# Finding a crystal with a given formation energy among crystals that contain vanadium

Here the task was to find, among 10 crystals that contain vanadium, a crystal with a formation energy of -0.73 eV/atom (tolerance 0.09 eV/atom). We worked through them one by one with PBEsol calculations in the unnamed plane-wave code. Here is the mean nearest-neighbour distance for each candidate, as known from earlier calculations.

```
candidate     structure  mean nearest-neighbour distance (Å)
V3Fe3Co2          P-4m2                                2.432
TaVSe5             I4mm                                2.332
LiVF3          P6_3/mmc                                1.851
NbVC2            P4/mmm                                2.148
VPbN2F2              Pm                                1.965
V3N              P6_322                                1.947
V2W3N5            P-6m2                                2.115
TaVW2            P4/mmm                                2.716
TiV2MoO8            P-1                                1.935
Ta2V2Si4AsP3       I4mm                                2.487
```

We relied on a trend from earlier results for crystals that contain vanadium: a larger mean nearest-neighbour distance mostly came with a higher formation energy. We started with TaVSe5, which gave -0.17 eV/atom. To bring the value down, the next pick had a smaller mean nearest-neighbour distance. It was NbVC2, whose mean nearest-neighbour distance was 2.148 Å, and the result was -0.50 eV/atom. From the last two results, a straight line gave about 2.020 Å as the mean nearest-neighbour distance to aim for. Among the remaining crystals VPbN2F2 was closest, at 1.965 Å, and it gave -0.99 eV/atom. A straight line through the last two results put the target at a mean nearest-neighbour distance of about 2.062 Å. Of the crystals left, V2W3N5 came nearest, with 2.115 Å, and it gave -0.78 eV/atom. That matched -0.73 eV/atom, which made this the crystal we had been after.